Among 12 crystals of three elements, one with a basal-plane lattice thermal conductivity at 300 K of 37.7 W/(m K), within 2.0 W/(m K), is to be found. Candidates are calculated one by one with r2SCAN in VASP.

Before the search, we gather the Debye temperature of each candidate from earlier calculations into a table.

| candidate | structure | elastic Debye temperature (K) |
|---|---|---|
| InAlSb2 | R3m | 242.98 |
| HgCdTe2 | P3m1 | 144.96 |
| Mg3BN3 | P4/mmm | 694.76 |
| AlIn2Sb3 | P3m1 | 228.26 |
| GaAlAs2 | R3m | 372.51 |
| Cd2TeSe | P-4m2 | 170.08 |
| Ti2N2O | I4/mmm | 522.80 |
| In2AsP | P3m1 | 272.30 |
| GaAlSb2 | R3m | 278.82 |
| Mg2SeS | P3m1 | 306.65 |
| In2SbAs | P-4m2 | 220.29 |
| GaAlN2 | P-4m2 | 745.55 |

Earlier calculations on crystals of three elements show that the basal-plane lattice thermal conductivity at 300 K mostly increases with the Debye temperature. This rule, which we apply only to crystals of three elements, guides the choice.

Starting with GaAlN2, we find a basal-plane lattice thermal conductivity at 300 K of 161.6 W/(m K).

We are above the target, so we move to HgCdTe2, with a lower Debye temperature of 144.96 K. Its result is 1.4 W/(m K).

The linear estimate from the last two results is a Debye temperature of about 281.05 K. We take GaAlSb2, whose Debye temperature of 278.82 K is nearest, and obtain 41.5 W/(m K).

A straight line through the last two results puts the target at a Debye temperature of about 266.14 K. Of the remaining crystals, In2AsP comes nearest (272.30 K), and it gives 39.0 W/(m K).

This crystal meets the requirement, and we stop here after four runs.